Suppose we need BaCl2 (Pnma) with a minimum optical phonon frequency of 33.57 cm⁻¹, within 0.50 cm⁻¹. Which biaxial strain in the (001) plane achieves this? Calculations with PBEsol in VASP will tell. Calculations are available only at the following settings: -3.6, -2.4, -1.2 and 0 %.

At 0 %, the first result is 32.41 cm⁻¹. Since the opening run sat at an end of the available settings and fell short of the target, the search can move in one direction only. The next candidate is -1.2 %, which yields 35.15 cm⁻¹. No setting meets the target of 33.57 cm⁻¹. Its value falls between the results for -1.2 % and 0 %, which are neighbours, but both miss it. Of the two, 0 % comes closest at 32.41 cm⁻¹, and linear interpolation places the target at about -0.5 %.